**Finding the share of Mg replaced by Cd that gives MgZnO2 (R3m) a chosen lattice parameter c**

Which share of Mg replaced by Cd gives MgZnO2 (R3m) a lattice parameter c of 16.653 Å within 0.100 Å? Runs with r2SCAN+D3(BJ)-ATM in the unnamed plane-wave code answer this. Only the settings 0, 33.3, 66.7 and 100 % are available for runs.

At 33.3 % the value is 15.938 Å. The result is too low, but a single run does not give the direction. At 0 %: 15.667 Å. Going the other way, to 66.7 %, gives 16.384 Å. By a straight line through the last two runs, the target lies at about 92 %. Run at 100 %, the nearest available: 16.991 Å. Neither 66.7 % nor 100 %, the two settings whose results enclose 16.653 Å, is within tolerance. 66.7 % is closer, giving 16.384 Å. A straight line between them places the target at approximately 81 %.